## Matching a wanted volume per atom within crystals that contain bromine

The aim is to find, among 12 crystals that contain bromine, a crystal with a volume per atom of 30.66 Å³, accepted within 0.40 Å³. Each candidate is calculated separately with r2SCAN+D3(BJ)-ATM, using the unnamed plane-wave code.

The search is guided by the mean atomic mass, which is known for each candidate and listed here.

| candidate | mean atomic mass (u) |
|---|---|
| TaPBr8 (P2/m) | 85.1 |
| LaBr2Cl (Pm) | 83.5 |
| TaBiBr8 (P2/m) | 102.9 |
| Ti3Br5ClF6 (C2) | 46.2 |
| TaSbBr8 (P2/m) | 94.2 |
| TiPBr (P3m1) | 52.9 |
| CaCdBr4 (P2/m) | 78.7 |
| CsNaPdI2Br4 (I-4m2) | 92.9 |
| TaAsBr8 (P2/m) | 89.5 |
| CdBiBrO2 (P2_1/m) | 86.7 |
| Nb2Br5Cl3 (Cm) | 69.2 |
| Nb2Br3Cl5 (P1) | 60.3 |

For crystals that contain bromine, earlier results indicate that the volume per atom is mostly larger where the mean atomic mass is higher. The search uses this to decide which candidate to try.

The first crystal to be calculated is TaBiBr8, and the result is 32.46 Å³.

Because the value is too high, the search turns to TaSbBr8, which has a lower mean atomic mass (94.2 u). The calculation gives 31.79 Å³.

From the last two points, a straight line predicts a mean atomic mass of roughly 79.5 u. The nearest remaining crystal is CaCdBr4, with 78.7 u. It yields 30.81 Å³.

The search is complete after three runs, because this crystal matches the target within the tolerance.